Which of the crystals that contain niobium has the wanted mean nearest-neighbour distance

Here the question is which of 11 crystals that contain niobium gives a mean nearest-neighbour distance of 2.6347 Å. A deviation of 0.0300 Å is allowed. The mean nearest-neighbour distance is calculated candidate by candidate, using AM05 in VASP.

The mean atomic mass is already available for all candidates. The table gives it.

| candidate | structure | mean atomic mass (u) |
|---|---|---|
| NbN | wurtzite | 53.5 |
| Ta3NbC4 | P2/c | 85.5 |
| Nb3Sb | Pm-3n | 100.1 |
| Nb3W5 | R32 | 149.7 |
| NbSiC2 | R3m | 36.3 |
| NbP | NiAs type | 61.9 |
| KNbO3 | cubic perovskite | 36.0 |
| NbWO4 | P-42_1m | 56.8 |
| Nb3Al | Pm-3n | 76.4 |
| BaSrCa2Nb2O9 | P-3m1 | 42.3 |
| NbN | WC type | 53.5 |

The choice is guided by earlier results. In crystals that contain niobium, the mean atomic mass and the mean nearest-neighbour distance mostly rise together. A higher mean atomic mass points to a larger mean nearest-neighbour distance.

1. KNbO3 is calculated first. The result is 2.1600 Å.
2. This lies below the target. A higher mean atomic mass should help. Ta3NbC4 is taken next, with a mean atomic mass of 85.5 u. The result is 2.2080 Å.
3. That is too low. So the next crystal should have a higher mean atomic mass. The choice is Nb3W5, with a mean atomic mass of 149.7 u. It gives 2.6167 Å.

The search ends here. This crystal is the one sought.